Here is how I searched 11 crystals of space group Pmm2 for a minimum direct gap of 0.81 eV, within 0.07 eV. The runs used LDA in SIESTA 5.4.2, one candidate at a time.

Below is what earlier calculations give for the volume per atom of each candidate.

| candidate | volume per atom (Å³) |
|---|---|
| ScAlSb2O6 | 12.230 |
| LiZr2BiS6 | 24.940 |
| TaNbO5 | 13.532 |
| Sr2TaBiO6 | 16.119 |
| BaHf2SnO6 | 13.840 |
| TaSn2SbO6 | 15.057 |
| BeCd2HgTe4 | 30.002 |
| In2BrClO2 | 19.593 |
| LiZr2BiSe6 | 28.178 |
| LiZr2BiO6 | 13.715 |
| AlGaSbP | 24.013 |

Earlier results for crystals of space group Pmm2 show that those with a larger volume per atom mostly have a smaller minimum direct gap. I used that to pick the next candidate.

First up was ScAlSb2O6. The result was 1.17 eV.

That is too high, so I picked a crystal with a larger volume per atom: BaHf2SnO6, at 13.840 Å³. It gave 3.20 eV.

The rule of thumb failed for BaHf2SnO6. Its result moved away from the target, so volume per atom doesn't decide everything. The search went on. Since the value is too high, the search moves to a larger volume per atom and takes BeCd2HgTe4 (30.002 Å³), which yields 0.72 eV.

A linear estimate from the last two results points to a volume per atom near 29.415 Å³. The closest remaining candidate is LiZr2BiSe6 (28.178 Å³). The result was 0.84 eV.

That matches 0.81 eV within the tolerance. This is the one. It took four runs.